Calculations with PBE in CP2K are used to find the pressure for which Hf3TiO8 (P-4m2) attains a band gap of 2.306 eV, to within 0.005 eV. The settings considered here are restricted to 0, 4, 8, 12 and 16 GPa.

The search is begun at 16 GPa, where 2.378 eV is found. Since the result at the outermost setting already exceeded the target, only settings on one side were left. The calculation was then repeated with 8 GPa, which gave 2.329 eV. A straight line through the last two runs reaches the target at about 4.2 GPa. The nearest available setting, 4 GPa, gives 2.303 eV. This lies within the tolerance, and the search was concluded after three runs.